This entry determines, by HSE06@PBE calculations in GPAW 26.7.0, the biaxial strain in the (001) plane at which Si2GeN4 (Cc) attains a band gap of 4.631 eV within 0.030 eV. The structures used here had been relaxed beforehand with PBEsol, not with the method of the calculations themselves. The available settings are limited to -2, -1, 0, +1 and +2 %. No other settings can be run.

I start at 0 % and obtain 4.819 eV.

That is too high, and one run does not show which way to go, so I make a second run at -1 %. It gives 4.930 eV.

On a straight line through the last two runs the target lies at about +1.7 %, so I go to +2 %, the nearest setting on offer. It gives 4.401 eV.

Drawing a straight line through the two latest results, I expect the target at roughly +0.7 %. The nearest setting I can use is +1 %. It gives 4.633 eV.

This result lies close enough to 4.631 eV, and the search ends after four runs.